**The density of AlGa2Sb3 (Imm2) as a function of pressure**

Using PET-MAD-S 1.6+D3(BJ) in UPET 0.3.1, we look for the pressure at which AlGa2Sb3 (Imm2) reaches a density of 5.64 g/cm³, allowing a deviation of 0.03 g/cm³. It is worth keeping in mind that the runs are limited to a fixed set of settings, namely 0, 1.5, 3, 4.5 and 6 GPa.

At 0 GPa, the starting point, the result is 5.14 g/cm³.

As pressure raises the density, and the present value is too low, the search moves towards 1.5 GPa. With this setting we obtain 5.28 g/cm³.

A linear estimate based on the last two runs places the target at roughly 5.4 GPa. At 6 GPa, the closest setting we can use, the result is 5.64 g/cm³.

This agrees with the target within the tolerance, which concludes the search.